Among 12 crystals of space group P3m1, which one reaches a minimum direct gap of 4.4 eV, within 0.1 eV? Candidates are calculated one by one with LDA in Quantum ESPRESSO. The crystal structures had been relaxed with PBE before these calculations.

The table lists the known mean atomic mass for each candidate.

| candidate | mean atomic mass (u) |
|---|---|
| ZnSn2S3 | 66.5 |
| Ag2BrCl | 82.8 |
| MgBeO2 | 16.3 |
| ZnCdSe2 | 83.9 |
| ScGaInN3 | 45.3 |
| Al2GaInN4 | 36.8 |
| GaAl3N4 | 25.8 |
| MgZn5O6 | 37.3 |
| Mg2ZnS3 | 35.0 |
| YScGaN3 | 40.9 |
| ScGaN2 | 35.7 |
| MgCdSe2 | 73.7 |

To pick the next candidate, it helps that earlier results for crystals of space group P3m1 show the minimum direct gap mostly falling as the mean atomic mass rises: a higher mean atomic mass tends to mean a smaller minimum direct gap.

I began with ZnCdSe2 and got a minimum direct gap of 0.3 eV. To bring the value up, MgBeO2 is next, as its mean atomic mass is lower (16.3 u). The result is 4.4 eV. This crystal matches 4.4 eV within tolerance, which ends the search.